The aim is to find which of 13 crystals of space group P2/m has a formation energy of −1.436 eV/atom, within 0.080 eV/atom. The formation energy is calculated for one candidate at a time with SevenNet-0+D3(BJ) in SevenNet.

Values of mean nearest-neighbour distance from earlier calculations are collected for all candidates in the following table.

| candidate | mean nearest-neighbour distance (Å) |
|---|---|
| Li6LaYSb4 | 2.78 |
| CaCdH4O4 | 1.25 |
| Ga4TeSe3 | 2.47 |
| Mg2Br3Cl | 2.60 |
| Bi4Te4SeS | 3.03 |
| Nb2O5 | 1.94 |
| Li6LaYAs4 | 2.62 |
| RbKBi2F8 | 2.39 |
| AlInCu2O4 | 1.90 |
| ZrSnS4 | 2.57 |
| TaSbBr8 | 2.57 |
| ZrHf2TiS8 | 2.49 |
| CaZnCl4 | 2.51 |

Among crystals of space group P2/m, a larger mean nearest-neighbour distance has mostly come with a higher formation energy in earlier results. The search used this to decide which candidate to try.

1. For the first candidate, Li6LaYAs4, the result is −1.072 eV/atom.
2. Too high, so a crystal with a smaller mean nearest-neighbour distance is tried: RbKBi2F8, at 2.39 Å, which gives −2.620 eV/atom.
3. Because this is too low, we move to a larger mean nearest-neighbour distance and calculate Mg2Br3Cl, whose mean nearest-neighbour distance is 2.60 Å. This gives −1.827 eV/atom.

To reach the target of −1.436 eV/atom, the search rule and the values obtained so far call for a mean nearest-neighbour distance in the range 2.60 Å to 2.62 Å. The untried candidates all lie outside this range, and for this reason no further runs were made. The best result remains that of Li6LaYAs4, −1.072 eV/atom.